### Minimum direct gap of ZnSiN2 (P3m1) as a function of biaxial strain in the (0001) plane

For ZnSiN2 (P3m1), the biaxial strain in the (0001) plane that gives a minimum direct gap of 0.48 eV within 0.02 eV is determined with PBE+D3, using GPAW. Calculations can be carried out at 0, +1.2, +2.4 and +3.6 % and at no other settings.

The first run, at 0 %, gives 0.69 eV. +1.2 % was chosen next and gave 0.59 eV. It was selected because the first run, made at an extreme setting, gave a value that was too high, which leaves only the settings on one side. The last two runs, joined by a straight line, point to about +2.5 %. The nearest setting that can be used is +2.4 %, where 0.47 eV is found. The result is close enough to 0.48 eV, so the search is ended. In total, three runs were made.